This part of the data set asks at which share of Mg replaced by Ca the density of MgSe (rock salt) reaches 3.718 g/cm³, within 0.020 g/cm³. The answer comes from calculations with SevenNet-0 in SevenNet. Calculations exist at 0, 25, 50, 75 and 100 %. Settings in between were not run.

The first run, at 50 %, gives 3.880 g/cm³. The value is above the target, and a single run does not show the direction to take. A second run at 100 % gives 3.728 g/cm³. That lies close enough to the target of 3.718 g/cm³, so no further runs are needed.